**Minimum direct gap among crystals of four elements**

Among 14 crystals of four elements, which has a minimum direct gap of 3.5 eV, within 0.1 eV? We calculate the minimum direct gap for one candidate after another with PBE+D3(BJ) in SIESTA. These calculations start from structures relaxed with PBE. Known values of the mean atomic mass for the candidates are as follows.

```
candidate           mean atomic mass (u)
Mg2ZnTe2S (P3m1)                   66.88
Al4InAs2P3 (R3m)                   46.55
Mg2ZnCdO4 (R3m)                    36.30
MgZn2Cd3S6 (P3m1)                  57.05
Mg2Zn2TeSe3 (Fmm2)                 67.99
AlGaIn2O6 (R3)                     42.23
AlIn4As3P2 (R3m)                   77.30
Cs2Au2Br5Cl (Fmm2)                109.47
CaLiAlF6 (P-31c)                   20.89
BeCdTeSe (P3m1)                    82.00
AlGaCu2O4 (P-3m1)                  35.97
Zn4CdTeS4 (R3m)                    62.98
AlGa2As2P (P3m1)                   57.87
SiGeN2O (Cm)                       28.95
```

In earlier results for crystals of four elements, crystals with a higher mean atomic mass mostly have a smaller minimum direct gap. This rule, which applies to crystals of four elements, directs the search. The first candidate is AlIn4As3P2. Its minimum direct gap comes out as 0.2 eV. The result is below target, so a lower mean atomic mass is called for. AlGaCu2O4 has 35.97 u and comes out at 1.9 eV. This is too low, so a crystal with a lower mean atomic mass is tried next: CaLiAlF6, whose mean atomic mass is 20.89 u. It gives 7.6 eV. From the last two results, a linear estimate gives a mean atomic mass of roughly 31.74 u. Among the candidates left, SiGeN2O is nearest with 28.95 u. The result is 3.8 eV. After four runs, the interval for mean atomic mass has narrowed to 28.95 u to 35.97 u. This follows from the results and from the rule used to choose each candidate. Since no untried candidate lies in the interval, no further run is made. The closest value found was 3.8 eV, obtained for SiGeN2O.